The goal is a mean nearest-neighbour distance of 2.5174 Å for Ga6Sb2As3P (P1), within 0.0030 Å. We vary the biaxial strain in the (001) plane and calculate with PET-OMat-S in UPET. Calculations are available only at -1.5, 0, +1.5 and +3 %.

A first run at 0 % yields 2.4830 Å. The value so far is too low. Since stretching a crystal usually moves its atoms apart, the next run uses +1.5 %. It gives 2.5023 Å. Drawing a straight line through the last two results points to about +2.7 %. At the nearest setting, +3 %, the result is 2.5155 Å. It matches the target of 2.5174 Å within the tolerance. No further runs are needed.